Films that contain tin with a prescribed surface energy

The target is a surface energy of 0.455 J/m², within 0.040 J/m², among 11 films that contain tin. Each candidate is calculated in turn with PET-OMat-S, using UPET. From earlier calculations, the mean nearest-neighbour distance of every candidate is already known:

```
candidate        crystal structure    film  mean nearest-neighbour distance (Å)
AuSn(110)                   P4/mmm   9.7 Å                                 3.04
SnAs(110)                rock salt  16.2 Å                                 2.81
CuAuSnBi(11-20)               P3m1   4.4 Å                                 2.62
CrSnO4(100)                   Cmmm   6.5 Å                                 1.92
Si2GeSnC2(100)                Imm2   7.8 Å                                 2.04
Mg2Sn(111)            antifluorite   3.9 Å                                 2.88
ZnSnP2(110)                  I-42d   4.0 Å                                 2.39
SnPb4TeSe4(010)                R3m   8.7 Å                                 2.89
GeSnO4(010)                 Pmn2_1   9.3 Å                                 1.94
Sn3N4(0001)                 P6_3/m   8.7 Å                                 2.03
ZnSnSb2(110)                 I-42d   4.4 Å                                 2.71
```

Within films that contain tin, earlier results link a larger mean nearest-neighbour distance to a lower surface energy in most cases, which guides the choice of candidates.

AuSn(110) comes first. Its surface energy is 0.389 J/m². Since the result falls short of the target, SnPb4TeSe4(010) follows, its mean nearest-neighbour distance being smaller at 2.89 Å. The result is 0.213 J/m². Against expectation, the result for SnPb4TeSe4(010) moves away from the target, so mean nearest-neighbour distance is not the only influence. Since the result falls short of the target, CuAuSnBi(11-20) follows, its mean nearest-neighbour distance being smaller at 2.62 Å. The result is 0.469 J/m². With this result, the crystal sought has been found, and the search stops after three runs.